### Selecting among copper-doped crystals by substitution energy

Which of 16 copper-doped crystals has a substitution energy of 2.4 eV, within 0.2 eV? To answer this, the candidates are calculated one at a time with MACE-MPA-0 in MACE 0.3.16.

The following table collects known values. It lists the distance to the site's neighbours of each candidate, as found in earlier calculations.

| candidate | crystal structure | defect | mean distance to neighbours (Å) |
|---|---|---|---|
| Fe3Co2Ni | P4/mmm | Cu-doped, cell of 24 atoms | 2.51 |
| ZnSb2O4 | P4_2/mbc | Cu-doped, cell of 28 atoms | 2.15 |
| MgZn5Se3S3 | P3m1 | Cu-doped, cell of 36 atoms | 2.40 |
| MgF2 | Imma | Cu-doped, cell of 24 atoms | 2.05 |
| Zn3CdO4 | P3m1 | Cu-doped, cell of 32 atoms | 2.04 |
| MgZn3O4 | P3m1 | Cu-doped, cell of 32 atoms | 2.03 |
| PdPtS2 | Pmm2 | Cu-doped, cell of 32 atoms | 2.33 |
| MgZn2O3 | Cm | Cu-doped, cell of 36 atoms | 2.03 |
| Ca2ZnN2 | I4/mmm | Cu-doped, cell of 25 atoms | 1.85 |
| Sn | diamond | Cu-doped, cell of 32 atoms | 2.59 |
| Nb4NiSi | P4/mcc | Cu-doped, cell of 24 atoms | 2.63 |
| BaPtSb | P-6m2 | Cu-doped, cell of 24 atoms | 2.62 |
| CoNi3Si8 | P4/mmm | Cu-doped, cell of 48 atoms | 2.42 |
| CrB | Cmcm | Cu-doped, cell of 24 atoms | 2.19 |
| ZrAg5 | P4/mmm | Cu-doped, cell of 24 atoms | 2.95 |
| AlAs | zinc blende | Cu-doped, cell of 32 atoms | 2.39 |

Among copper-doped crystals, the distance to the site's neighbours and the substitution energy mostly move in opposite directions. So a larger distance to the site's neighbours points to a lower substitution energy. This guides the next choice.

First, Cu-doped BaPtSb is calculated. The result is 0.8 eV. The result is too low. The next candidate is Cu-doped PdPtS2, with a smaller distance to the site's neighbours of 2.33 Å. It gives 0.6 eV. For Cu-doped PdPtS2, the value moved away from the target, against the rule. The distance to the site's neighbours alone does not decide the result. The search continues. Since the value lies below the target, I choose a crystal with a smaller distance to the site's neighbours. This is Cu-doped MgZn3O4 (2.03 Å), which gives 4.6 eV. By a linear estimate, the target needs a distance to the site's neighbours of about 2.19 Å. Among the remaining crystals, Cu-doped CrB is closest (2.19 Å). It gives 2.3 eV. Cu-doped CrB meets the target of 2.4 eV with 2.3 eV. The search took four runs.